**Choosing among crystals that contain potassium by their elastic constants C33**

Among 10 crystals that contain potassium, we look for one with an elastic constant C33 within 10.0 GPa of 59.0 GPa. Calculations with MACE-MPA-0+D3(BJ) in MACE are run for one candidate at a time.

The table below lists the formation energy of every candidate, taken from earlier calculations.

```
candidate	formation energy (eV/atom)
KScTi2O6 (P4/mmm)	-3.009
K4IrO4 (I4/m)	-1.415
KGdTeSe (R3m)	-1.619
KLiTaNbO6 (R3)	-2.723
KYSi2O6 (I-42m)	-2.861
KBiS2 (R-3m)	-0.948
K2CaH2Br2 (P4/mmm)	-1.307
KLiS2 (P6_3/mmc)	-0.885
K3TaSb2O9 (P-3m1)	-2.171
K2ZnH2Br2 (P4/mmm)	-0.898
```

Earlier results for crystals that contain potassium show that those with a higher formation energy mostly have a lower elastic constant C33. This guides the choice. The first candidate is K2ZnH2Br2, with an elastic constant C33 of 32.6 GPa. The value falls short of the target, which points to a crystal with a lower formation energy. K2CaH2Br2 has −1.307 eV/atom, and its calculation gives 24.6 GPa. For K2CaH2Br2, the value went the wrong way, contrary to the rule of thumb. The formation energy clearly does not decide everything, and we go on. Since the value is too low, we choose KGdTeSe, whose formation energy is lower, at −1.619 eV/atom. Its result is 49.6 GPa. Since this result lies within the tolerance, this crystal is the one sought.